This search goes through 10 crystals of space group I-42d to find one with a formation energy of -0.383 eV/atom, within 0.009 eV/atom. The formation energy is calculated with LAK in VASP, one candidate at a time. Earlier calculations give the volume per atom of each candidate, listed in the table below.

| candidate | volume per atom (Å³) |
|---|---|
| InAuTe2 | 35.30 |
| MgGeAs2 | 25.57 |
| LiBS2 | 14.95 |
| AgBS2 | 16.83 |
| ZnGeAs2 | 23.75 |
| CdSnP2 | 26.69 |
| GaAuTe2 | 31.87 |
| MgGeP2 | 22.50 |
| CdSiAs2 | 25.11 |
| CdPbP2 | 28.50 |

Among crystals of space group I-42d, those with a larger volume per atom have mostly shown a higher formation energy in earlier results. That rule guides the choice here. We begin with GaAuTe2. Its calculated formation energy is -0.330 eV/atom. That is too high, so next is a crystal with a smaller volume per atom: CdPbP2, at 28.50 Å³. It gives -0.012 eV/atom. Here CdPbP2 breaks the rule of thumb, since its result lies further from the target. This shows that volume per atom is not everything, so we keep searching. Because the result is too high, we choose AgBS2, whose volume per atom of 16.83 Å³ is smaller. Its result is -0.380 eV/atom. This is the crystal we were looking for, so the search is finished.